### Finding a crystal with a set minimum direct gap among crystals that contain silicon

I searched 13 crystals that contain silicon for one with a minimum direct gap of 0.854 eV, allowing 0.200 eV either way. The minimum direct gap of each candidate came from a separate HSE06 calculation in VASP. Before these calculations, the structures were relaxed with PBEsol, which is a different method from the one used for the values here.

The mean atomic mass of every candidate was known beforehand. Here it is:

```
candidate    structure  mean atomic mass (u)
ZrHfSiSnO8        Pmmm                 45.38
Mg6SiO8         P6_3mc                 20.13
TiSi3O8             P3                 21.68
SiSn        I2_12_12_1                 73.40
ZrHf2SiO8        I-4m2                 50.36
Si4Ge              R3m                 36.99
Si3Ge2Sn          Imm2                 58.04
K2Si4O9            P-1                 22.30
TiSi3O8           C222                 21.68
TiSiO4           F-43m                 23.32
TiSi2C3           P3m1                 23.34
HfSiGe2O8         P3m1                 39.99
SiPbC2            P3m1                 64.83
```

A helpful pattern from earlier work on crystals that contain silicon is that those with a higher mean atomic mass mostly have a smaller minimum direct gap. We can use that to decide which candidate to try. I started with HfSiGe2O8, which gives 5.119 eV. That is too high, so the next candidate should have a higher mean atomic mass: SiSn, with a mean atomic mass of 73.40 u. It gives 0.785 eV. That does it: SiSn gives 0.785 eV, within range of 0.854 eV, after two runs in total.